The task is to find the biaxial strain in its plane at which the minimum direct gap of BiSbTe2S (single layer) reaches 1.41 eV, within 0.01 eV. Calculations with HSE06@PBE in GPAW answer this. The structures used here come from an earlier relaxation with PBEsol. Calculations are available only at 0, +1.5, +3 and +4.5 %.

At 0 %, the first run gives 1.53 eV. A value that is too high came from the first run. That run used a setting at the end of the range. The remaining candidates all lie on one side. +1.5 % comes next. The result is 1.46 eV. By a straight line through the last two results, the target lies at about +2.6 %. Of the available settings, +3 % is nearest. It yields 1.41 eV. This is within the tolerance. The search ends here.